For Al5GaAs6 (Cm), which share of Al replaced by B gives a density of 4.876 g/cm³, within 0.070 g/cm³? Each run is a PBE calculation in GPAW. The calculations can be done at 0, 20, 60, 80 and 100 % and at no other setting.

At 100 %, the first run gives 5.148 g/cm³. A value that is too high at an end setting leaves one direction open. The search takes that direction. 80 % gives 4.837 g/cm³. That meets the tolerance, and the search stops after two runs. For exactly 4.876 g/cm³, interpolation gives about 82.5 %.